Calculations with PBEsol in GPAW are used to find the biaxial strain in the (10-10) plane that brings the mean nearest-neighbour distance of Si5SnC6 (P3m1) to 1.8914 Å, within 0.0030 Å. Calculations can be done at -3.6, -2.4, -1.2 and 0 % and at no other setting.

The first run, at 0 %, gives 1.9011 Å. It is known that stretching a crystal usually moves its atoms apart. With the current value too high, the search continues at -1.2 %, which yields 1.8853 Å. The neighbouring settings -1.2 % and 0 % give results on either side of 1.8914 Å, but neither lies within the tolerance. The closer of the two is -1.2 %, with 1.8853 Å. A straight line between the two results reaches 1.8914 Å at about -0.7 %.